# Looking through crystals of three elements for the right shear modulus

Among 11 crystals of three elements, we looked for a crystal whose shear modulus came to 82.7 GPa, to within 6.0 GPa, running PET-OMat-S in UPET for one candidate at a time.

Here is the mean nearest-neighbour distance for each candidate, as known from earlier calculations.

```
candidate  structure  mean nearest-neighbour distance (Å)
CoAuSn8         C222                                 2.73
Cd5Se4S          R3m                                 2.65
Co2PtIr         C2/m                                 2.59
TaVC2         P4/mmm                                 2.17
Al4CuRu         I422                                 2.55
Al2AsP           R3m                                 2.41
Zn2CdSe3      P6_3mc                                 2.52
CdNi3C         Pm-3m                                 2.09
Sr3BiP         P-6m2                                 3.07
Co6CuPd         Pmm2                                 2.47
W3MoSi8         P2/m                                 2.61
```

For crystals of three elements, earlier results suggested that when the mean nearest-neighbour distance was larger, the shear modulus was mostly lower. That steered the choice.

Our first calculation was for Al4CuRu and gave a shear modulus of 30.2 GPa.

Since the result was below the target, we moved to a smaller mean nearest-neighbour distance and took Al2AsP (2.41 Å), which gave 42.8 GPa.

It was too low, so we went for a crystal with a smaller mean nearest-neighbour distance. That was TaVC2, at 2.17 Å, and it came out at 190.3 GPa.

So this is where the search ended. From the results so far and the rule we followed, the crystal we wanted should have had a mean nearest-neighbour distance between 2.17 Å and 2.41 Å, but none of the untried candidates fell in that range. The closest we got was Al2AsP, at 42.8 GPa, and that was after three runs.